Tuning the uniaxial stress of Al2Ga2BiAs3 (Pm) by adjusting the strain along [100] under uniaxial stress

For Al2Ga2BiAs3 (Pm), the aim is a uniaxial stress of 0.87 GPa within 0.09 GPa. The strain along [100] under uniaxial stress is varied, and each setting is calculated with PBE in VASP. The calculations are restricted to the following settings: -1, -0.5, +0.5 and +1 %.

At +0.5 %, the starting point, the result is 0.41 GPa. Because more stretching needs more tensile stress, a result that is too low tells us which side of the range to try next. We therefore choose +1 % and obtain 0.84 GPa. The search is therefore complete after two runs.